### Which of the crystals of two elements has the wanted maximum zone-centre phonon frequency without LO shift

The question is which of 10 crystals of two elements has a maximum zone-centre phonon frequency without LO shift of 325.9 cm⁻¹, within 20.0 cm⁻¹. The maximum zone-centre phonon frequency without LO shift is calculated with PBEsol in the unnamed plane-wave code, one candidate at a time.

Earlier calculations have already provided the mean nearest-neighbour distance of every candidate, summarised in the table that follows.

| candidate | mean nearest-neighbour distance (Å) |
|---|---|
| NiAg3 (P-6m2) | 2.69 |
| ThFe2 (cubic Laves) | 2.71 |
| PdIr3 (Cu3Au type) | 2.72 |
| TiAl (P-3m1) | 2.77 |
| MoAs (P6_3/mmc) | 2.53 |
| Al2O3 (C2/m) | 1.79 |
| TiSi2 (fluorite) | 2.54 |
| IrRu3 (Cu3Au type) | 2.67 |
| MgS (NiAs type) | 2.60 |
| WO3 (P6/mmm) | 1.90 |

The choice is guided by earlier results for crystals of two elements, in which the maximum zone-centre phonon frequency without LO shift mostly falls as the mean nearest-neighbour distance rises.

1. First to be calculated is Al2O3, which comes out at 815.9 cm⁻¹.
2. Since the result lies above the target, the next candidate should have a larger mean nearest-neighbour distance. The crystal TiSi2, with 2.54 Å, gives 308.6 cm⁻¹.

With this the result falls inside the tolerance, which identifies the crystal that was looked for.